Which of 10 crystals of space group F-43m has a maximum atomic spin moment of 1.250 μB, within 0.100 μB? Candidates are calculated one at a time with LDA in VASP.

Previous calculations give the volume per atom of all candidates. They are shown in the following table.

| candidate | volume per atom (Å³) |
|---|---|
| V4CdHgO8 | 11.336 |
| Co2NiSn | 12.144 |
| MnAgPtGe | 14.845 |
| CoCuAgSn | 14.199 |
| MnAgPtPb | 17.146 |
| MnAgPtSn | 16.099 |
| CaCdNi4O8 | 10.562 |
| V4ZnCdO8 | 10.183 |
| FeCoRuSi | 11.355 |
| Tm4MgHgS8 | 23.081 |

Earlier results are available for crystals of space group F-43m. They show that the maximum atomic spin moment mostly rises with the volume per atom, so a larger volume per atom points to a larger maximum atomic spin moment. This guides the selection.

The first candidate is Tm4MgHgS8, with a maximum atomic spin moment of 1.595 μB. Since the value is too high, MnAgPtPb is taken next for its smaller volume per atom of 17.146 Å³. The result is 3.708 μB. Against expectation, the result for MnAgPtPb is further from the target. The volume per atom gives only a rough guide. Since the value is too high, V4ZnCdO8 is taken next for its smaller volume per atom of 10.183 Å³. The result is 0.450 μB. A linear estimate from the last two results places the target near a volume per atom of 11.893 Å³. The closest remaining candidate is Co2NiSn, at 12.144 Å³, which gives 1.254 μB. This value is within the tolerance. The search ends with this crystal, after four runs.